## Search among crystals of space group P6_3/mmc by density

Sought is the one among 13 crystals of space group P6_3/mmc whose density equals 10.60 g/cm³ within 0.40 g/cm³. Each candidate is calculated in turn with MEAM using LAMMPS. The mean atomic mass, already known, is listed for each candidate below.

| candidate | mean atomic mass (u) |
|---|---|
| TiPd3 | 91.8 |
| Ti3Al | 42.6 |
| Ag | 107.9 |
| Al | 27.0 |
| Cu | 63.5 |
| Pt | 195.1 |
| Si | 28.1 |
| Co | 58.9 |
| Pd | 106.4 |
| Al5Co2 | 36.1 |
| Ti3Ni | 50.6 |
| NbFe2 | 68.2 |
| LiMg2 | 18.5 |

Among crystals of space group P6_3/mmc, a higher mean atomic mass has mostly gone with a higher density in earlier results, and the search uses this as a guide.

1. The first candidate is Pd, with a density of 12.01 g/cm³.
2. For TiPd3, chosen for its lower mean atomic mass of 91.8 u after a result that was too high, the calculation gives 10.22 g/cm³.

TiPd3 meets the target with 10.22 g/cm³, after two runs.